From 9 crystals with the cubic Laves structure, a crystal with a formation energy of -0.288 eV/atom, within 0.008 eV/atom, was sought. Each candidate was calculated individually with r2SCAN in the unnamed code. The volume per atom of each candidate, known from earlier calculations, is listed below.

| candidate | volume per atom (Å³) |
|---|---|
| ZrW2 | 18.51 |
| SrRh2 | 18.95 |
| BaAl2 | 25.67 |
| KBi2 | 36.19 |
| LaAl2 | 22.41 |
| NaBi2 | 34.38 |
| RbBi2 | 37.36 |
| CsBi2 | 39.04 |
| MgCu2 | 14.05 |

Earlier results for crystals with the cubic Laves structure had shown a tendency for those with a larger volume per atom to have a lower formation energy, and the search made use of this. The search began with CsBi2, which gave -0.347 eV/atom. The value was below the target. A crystal with a smaller volume per atom, NaBi2 at 34.38 Å³, was calculated next and yielded -0.135 eV/atom. The straight line through the previous two results reached the target at a volume per atom of about 37.74 Å³. Among those left, RbBi2 was nearest, at 37.36 Å³, and its result was -0.339 eV/atom. According to a linear estimate, the target corresponded to a volume per atom of about 36.62 Å³. The next candidate was KBi2 (36.19 Å³), which gave -0.328 eV/atom. The search ended without a match. From the results obtained and the rule that guided the search, the volume per atom of the wanted crystal was expected to lie between 34.38 Å³ and 36.19 Å³, but none of the untried candidates fell in that range. The closest result was that of KBi2, at -0.328 eV/atom.